**Looking through films that contain palladium for a set work function**

Among 11 films that contain palladium, we look for a work function of 4.77 eV, within 0.03 eV. Calculations with r2SCAN in VASP handle one candidate at a time.

The mean nearest-neighbour distance of every candidate is known from previous calculations. Here they are.

| candidate | crystal structure | film | mean nearest-neighbour distance (Å) |
|---|---|---|---|
| Cs2PdPt2Se4(110) | Fmmm | 11.4 Å | 2.70 |
| PdSn(010) | Pnma | 7.9 Å | 2.65 |
| Pd4Se(001) | P-42_1c | 8.5 Å | 2.46 |
| AgAu3Pd2(010) | C2/m | 12.8 Å | 2.80 |
| PdPtAs4(100) | P-1 | 12.6 Å | 2.42 |
| PdSn4(110) | Ccce | 8.6 Å | 2.70 |
| Pd2As(10-10) | P-62m | 17.3 Å | 2.50 |
| PdRuSiGe(100) | P2_1 | 9.6 Å | 2.46 |
| Rb2Pd3Se4(010) | Fddd | 11.3 Å | 2.67 |
| PdPtSi2(010) | Pmn2_1 | 11.1 Å | 2.41 |
| Ag3Pd(11-20) | P-6m2 | 4.2 Å | 2.76 |

For films that contain palladium, the mean nearest-neighbour distance and the work function tend to move in opposite directions. Earlier results show that a larger mean nearest-neighbour distance mostly means a smaller work function. The search follows that hint.

The first calculation is for PdPtSi2(010). It yields 4.90 eV. The result is too high. The next pick is Pd4Se(001), with a larger mean nearest-neighbour distance of 2.46 Å. It returns 4.75 eV. It lies within the tolerance, so this is the crystal that was sought. The search took two runs.